# Matching a set electron affinity: survey of films with (110) faces

We require a crystal, from 11 films with (110) faces, whose electron affinity is 3.51 eV (tolerance 0.10 eV). Each candidate is calculated in turn with SIESTA 5.4.2 at the PBEsol+D3 level.

Previous calculations provide the band gap for each candidate, as follows.

```
candidate      crystal structure    film  band gap (eV)
RbI(110)               CsCl type  12.3 Å           3.34
ZnO(110)             zinc blende   9.7 Å           1.37
ZnF2(110)                 rutile  10.2 Å           3.38
AlAs(110)            zinc blende  10.1 Å           0.69
Sn2IF3(110)                 Cmcm   4.1 Å           2.90
GaCuSe2(110)               I-42d   4.0 Å           1.97
RbCl(110)              CsCl type  16.5 Å           4.71
Zn2CdO3(110)              Cmc2_1  10.1 Å           0.92
In2Ge2O7(110)               C2/m  16.0 Å           1.40
ZnS(110)             zinc blende   5.8 Å           2.51
CdTe(110)            zinc blende  13.8 Å           1.38
```

Among films with (110) faces, a larger band gap has generally gone with a smaller electron affinity in earlier results, and the search is steered accordingly.

The first candidate is Sn2IF3(110), with an electron affinity of 2.79 eV.

Next comes GaCuSe2(110), chosen for its smaller band gap of 1.97 eV because the last result was too low, and it yields 3.53 eV.

This crystal meets the requirement, and no further candidates need checking.